Among 15 crystals that contain hafnium, we searched for one with a formation energy of -1.5395 eV/atom, within 0.1000 eV/atom, calculating the formation energy with revPBE in VASP for one candidate at a time.

Earlier calculations had provided the mean nearest-neighbour distance for every candidate, as summarised in the following table.

| candidate | mean nearest-neighbour distance (Å) |
|---|---|
| KHf2BiO6 (Amm2) | 2.1554 |
| HfMoC (P3m1) | 2.1941 |
| Hf2TaWN2 (P4mm) | 2.2604 |
| ZrHf3N4 (Pm-3m) | 2.2841 |
| Hf2Si2PBr (P4mm) | 2.6588 |
| HfRuP (P-62m) | 2.5455 |
| Sr2HfGeO6 (Fm-3m) | 2.1285 |
| HfAgS2 (R3m) | 2.6465 |
| HfO2 (P2_1/c) | 2.0879 |
| Sr2HfSnO6 (Fm-3m) | 2.2449 |
| HfAl2W3C2 (P3m1) | 2.3111 |
| KScHf2O6 (Amm2) | 2.1029 |
| HfAlWC (P-6m2) | 2.3602 |
| Hf2Si2PI (P4mm) | 2.6938 |
| Sr2HfPbO6 (Fm-3m) | 2.2625 |

Previous results on crystals that contain hafnium showed the mean nearest-neighbour distance and the formation energy mostly rising together, those with a larger mean nearest-neighbour distance having a higher formation energy. This guided the search.

1. We began with Hf2Si2PI, which gave -0.5530 eV/atom.
2. To lower the result, we selected HfRuP, whose mean nearest-neighbour distance of 2.5455 Å was smaller, and obtained -1.0435 eV/atom.
3. From a straight line through the two latest results, the target was expected near a mean nearest-neighbour distance of 2.3955 Å. We therefore calculated HfAlWC, with 2.3602 Å, and obtained -0.3889 eV/atom.
4. The value for HfAlWC did not follow the rule of thumb and lay further from the target. The mean nearest-neighbour distance alone thus did not decide the outcome, and the search proceeded. As the result was too high, KHf2BiO6 followed, with a smaller mean nearest-neighbour distance of 2.1554 Å. It gave -2.5520 eV/atom.
5. A linear estimate based on the last two results gave a mean nearest-neighbour distance of about 2.2513 Å. The candidate Sr2HfSnO6, with 2.2449 Å, was closest and resulted in -2.6309 eV/atom.
6. The calculation for Sr2HfSnO6 departed from the rule of thumb and moved the result away from the target, showing that more than the mean nearest-neighbour distance mattered. We continued the search. Since the value fell short of the target, the next candidate was chosen with a larger mean nearest-neighbour distance. The calculation for ZrHf3N4 (2.2841 Å) yielded -1.5920 eV/atom.

The result met the target of -1.5395 eV/atom within the tolerance, and this crystal was taken as the one sought.